### Finding the biaxial strain in the (110) plane that gives SiGeO4 (I-4) a chosen strain normal to the plane

Our goal: tune the biaxial strain in the (110) plane until the strain normal to the plane of SiGeO4 (I-4) comes to -0.667 %, to within 0.100 %. Each run is a PET-OMat-S calculation done in UPET 0.3.1. Keep in mind that runs are possible only at -2.4, -1.2, +1.2 and +2.4 %, and at no other setting.

At -2.4 %, our first calculation comes out at 1.228 %.

Here the physics tells us where to go: a crystal that is stretched in a plane usually gets thinner across it. Our value is too high, so we step to +1.2 % and get -0.727 %.

This result is close enough to the target of -0.667 %, which ends the search.